On the thickness of a film with (110) faces required for a prescribed minimum direct gap of MgTe (rock salt)

This study seeks the thickness of a film with (110) faces that brings the minimum direct gap of MgTe (rock salt) to 1.339 eV, within 0.050 eV, by means of r2SCAN calculations with VASP. Runs could be performed exclusively at 4.2, 8.4, 12.5 and 16.7 Å, and no intermediate settings were considered.

The search starts at 4.2 Å and returns 1.993 eV.

A result that is too high at the outermost setting leaves only one direction open. The subsequent run therefore used 8.4 Å, for which the value was 1.350 eV.

This falls within the tolerance, and the search is accordingly concluded.